Which biaxial strain in the (100) plane brings the density of LiTaO3 (Cmcm) to 5.71 g/cm³, within 0.01 g/cm³, can be answered with PET-OMAD-S calculations in UPET, and that is what was done here. Only -3, -2, -1 and 0 % are available as settings for the runs.

A first calculation at 0 % comes out at 5.65 g/cm³.

The value so far is too low, and since stretching a crystal usually lowers its density, the next setting to try is -2 %, which gives 5.78 g/cm³.

Following a linear estimate based on the last two runs, the target lies near -0.9 %. The nearest available choice, -1 %, gives 5.72 g/cm³.

That is within the tolerance of the target, so the search stops here.